Matching a target mean nearest-neighbour distance within crystals that contain tellurium

Our aim is a crystal with a mean nearest-neighbour distance of 2.9407 Å, within 0.0100 Å, among 10 crystals that contain tellurium. We calculate candidates one after the other with CHGNet 0.3.0+D3(BJ) in the chgnet package. The following table gives the known mean atomic mass for each candidate.

```
candidate	mean atomic mass (u)
Mg3Te2Se (P3m1)	67.85
Bi2Te2S (R-3m)	141.04
BiSbTe3 (R3m)	142.71
TaBiTe4 (Pmn2_1)	150.05
HfSn3Te8 (P-3m1)	129.62
MnBi2Te4 (R-3m)	140.47
MgTe (rock salt)	75.95
MgTe (zinc blende)	75.95
Ga2TeSe (R3m)	86.50
CdTe (zinc blende)	120.00
```

Among crystals that contain tellurium, a higher mean atomic mass mostly goes with a larger mean nearest-neighbour distance, according to earlier results. The search uses this to pick candidates.

For Bi2Te2S, the first candidate, we get 2.9950 Å. We are above the target and move to a lower mean atomic mass: HfSn3Te8, at 129.62 u, yields 2.9177 Å. The linear estimate through the last two points is a mean atomic mass of 133.02 u. The nearest candidate still open is MnBi2Te4, with 140.47 u. The result is 2.9485 Å. This crystal is the one the search looks for, so it ends here.